## Searching crystals of space group Pa-3 for a given band gap

Calculations with HSE06 in VASP 6.6.1 are run on 11 crystals of space group Pa-3 in turn. The aim is a band gap of 2.478 eV. The tolerance is 0.200 eV. The calculations start from structures that had already been relaxed with r2SCAN.

The mean atomic mass of every candidate is already known and is listed below.

```
candidate  mean atomic mass (u)
PdTe2                     120.5
GeN2                       33.5
HfTe2                     144.6
CoS2                       41.0
GeP2                       44.9
PtP2                       85.7
PdP2                       56.1
PdAs2                      85.4
BaO2                       56.4
FeS2                       40.0
MgH2                        8.8
```

For crystals of space group Pa-3, earlier results show a trend. Where the mean atomic mass is higher, the band gap is mostly smaller. The choice of candidates follows this trend.

The first candidate is GeP2. Its band gap comes out as 0.000 eV.

The value falls short of the target. A crystal with a lower mean atomic mass is chosen next: MgH2, at 8.8 u. It gives 3.599 eV.

A straight line through the last two results puts the target at a mean atomic mass of about 20.0 u. Among the remaining candidates, GeN2 comes nearest, at 33.5 u. It gives 3.877 eV.

The result for GeN2 does not follow the rule of thumb. It lies further from the target. Other factors besides the mean atomic mass matter. Since the value is too high, the next crystal needs a higher mean atomic mass. CoS2 has a mean atomic mass of 41.0 u. Its calculated value is 0.000 eV.

The value is too low. FeS2 is calculated next, because its mean atomic mass of 40.0 u is lower. The result is 2.369 eV.

This crystal meets the tolerance. The search among candidates is complete.